Sought here is the strain along [001] under uniaxial stress that gives ZrHf2SnO8 (P1) a band gap of 3.378 eV within 0.008 eV. The values come from LDA in Quantum ESPRESSO. Structures used here were relaxed beforehand with PBEsol. At settings other than 0, +0.8, +1.6 and +2.4 %, no runs can be done.

With 0 % as the starting point, the value is 3.313 eV. Starting from an extreme setting gave a value that was too low. That leaves settings on one side only, and +1.6 % comes next, with a result of 3.433 eV. A straight line through the last two runs reaches the target at about +0.87 %. The nearest available setting, +0.8 %, gives 3.380 eV. This falls within the tolerance, so the search for 3.378 eV ends with three runs.